**Adjusting biaxial strain in the (10-10) plane to reach a chosen mean nearest-neighbour distance in Ti3Nb2N5 (R-3m)**

The task was to determine at which biaxial strain in the (10-10) plane Ti3Nb2N5 (R-3m) has a mean nearest-neighbour distance of 2.1163 Å to within 0.0010 Å. I answered it with PET-OMAD-S runs in UPET. My runs are restricted to a fixed set of settings, namely -1.6, -0.8, 0, +0.8 and +1.6 %.

Starting point: 0 %, result 2.1261 Å.

The last value was too high. Because stretching a crystal usually moves its atoms apart, I chose -1.6 % for the next run, and it gave 2.1087 Å.

From a straight line through the last two runs I expected the target near -0.90 %. The run at -0.8 %, the nearest setting, gave 2.1170 Å.

The result lies within the tolerance of the target, so no further runs are needed.

I summarize the runs in the table that follows, keeping the order in which they were run.

```
strain (%)  mean nearest-neighbour distance (Å)
0                                        2.1261
-1.6                                     2.1087
-0.8                                     2.1170
```